Task: set the share of Zn replaced by Cu so that the density of ZnS (zinc blende) is 4.421 g/cm³, within 0.030 g/cm³. Method: HSE06. Program: VASP. Only the settings 0, 25, 75 and 100 % can be computed.

The search starts at 0 %. The result is 4.054 g/cm³. The value from the first run is too low. That run used an extreme setting, so only one direction is left. We take 25 % next. The result is 4.154 g/cm³. From the last two runs, a straight line puts the target at about 92 %. At 100 %, the closest setting, the run gives 4.557 g/cm³. A straight line through the last two runs reaches the target at about 75 %. The nearest available setting is 75 %. It gives 4.411 g/cm³. This is within the tolerance. The search ends.